Our task is to find a crystal. It should have a density of 15.582 g/cm³, within 0.400 g/cm³. The candidates are 8 crystals of space group P6_3/mmc, and we calculate them one by one with rSCAN in VASP 6.6.1. Before starting, look at the mean atomic mass. The table gives it for all candidates.

```
candidate  mean atomic mass (u)
Pt2Si                       139
MgSe2                        61
Ag                          108
MgTe2                        93
Ru3W                        122
MgS2                         29
YN                           51
W2GeC                       113
```

We can use earlier results for crystals of space group P6_3/mmc. In these, a higher mean atomic mass usually comes with a higher density. So the mean atomic mass helps us choose. First we calculate MgS2. The result is 2.412 g/cm³. This falls short of the target. Next we look for a higher mean atomic mass. We take Ru3W, whose mean atomic mass is 122 u. It yields 14.448 g/cm³. A straight line through the last two results puts the target at a mean atomic mass of about 131 u. Of the remaining candidates, Pt2Si comes nearest (139 u), and it gives 15.451 g/cm³. The target is reached with Pt2Si. Its calculated value is 15.451 g/cm³. We used three runs in total.